Here the aim is to adjust the pressure until the lattice parameter b of Al3Cu2Ru5 (P2/m) comes within 0.004 Å of 2.996 Å. Each run is a calculation with PET-OMat-S in UPET 0.3.1. The available settings are limited to 0, 5, 10, 15 and 20 GPa, and the answer must be sought among these.

At 10 GPa, the calculated value is 2.950 Å. The value so far is too low. We know that pressure usually shortens the lattice parameters, so the next setting to try is 5 GPa. It gives 2.972 Å. A linear estimate from the last two runs places the target near -0.5 GPa. The closest setting we can use is 0 GPa, and there the result is 2.995 Å. With this result the target is met within the tolerance. In total the search required three runs.

To close this part, the runs are shown once more in a single table, in the order in which they were done.

| pressure (GPa) | b (Å) |
|---|---|
| 10 | 2.950 |
| 5 | 2.972 |
| 0 | 2.995 |